At which biaxial strain in the (0001) plane does the density of NaLiTaNbO6 (R3) come to 5.75 g/cm³, within 0.01 g/cm³? Calculations with PBE, carried out in VASP, are used to answer this. A run may be performed at each of the settings -2.4, -1.6, -0.8 and 0 %, but at no other setting.

Starting at 0 %, the calculation gives 5.68 g/cm³.

It is known that stretching a crystal usually lowers its density. As the value so far is too low, the next setting lies on the side this indicates, and the run at -0.8 % gives 5.75 g/cm³.

The target is thus met within the tolerance, and the search concludes after two runs.